## Setting the band gap of WSeS (single layer) by means of biaxial strain in its plane

The band gap of WSeS (single layer) depends on the biaxial strain in its plane. The aim is a value of 1.52 eV, within 0.02 eV. The runs use PBE in VASP. Calculations are available only at -1, 0, +1 and +2 %.

The search starts at 0 %. The result is 1.70 eV.

The value so far is above the target. The direction of change is not yet known. A second run at -1 % gives 1.76 eV.

This step went in the wrong direction. A run on the other side, at +2 %, gives 1.29 eV.

The straight line through the last two points gives +0.5 %. The nearest possible setting is +1 %. There the value is 1.52 eV.

This is within the tolerance. The search ends here.